This section describes how I searched 13 crystals of space group Pm-3m for a mean nearest-neighbour distance of 2.726 Å (within 0.040 Å), computing the mean nearest-neighbour distance for each candidate in turn with PBE in CP2K.

Each candidate's mean atomic mass is known in advance, as shown in the table below.

| candidate | mean atomic mass (u) |
|---|---|
| Na3LiH4 | 9.99 |
| Ca3GeO | 41.77 |
| Sb | 121.76 |
| Ba3CaH8 | 38.34 |
| Ge | 72.63 |
| Ga3InN4 | 47.50 |
| Ba3CaBr8 | 90.94 |
| TaV3C4 | 47.73 |
| TlSn3N | 114.90 |
| Ca4Se3S | 53.66 |
| Zr3InN4 | 55.57 |
| Al3InN4 | 31.47 |
| CsK3Cl4 | 49.00 |

Among crystals of space group Pm-3m, a higher mean atomic mass has mostly gone with a larger mean nearest-neighbour distance in earlier results, and I chose candidates accordingly.

The mean nearest-neighbour distance of TaV3C4, the first candidate, is 2.130 Å. To raise the result, I turned to Ba3CaBr8, which has a higher mean atomic mass of 90.94 u. Its result is 3.234 Å. The last two results, joined by a straight line, point to a mean atomic mass of about 71.06 u. Among those left, Ge is closest, at 72.63 u. It yields 2.718 Å. This crystal is therefore the one I was looking for.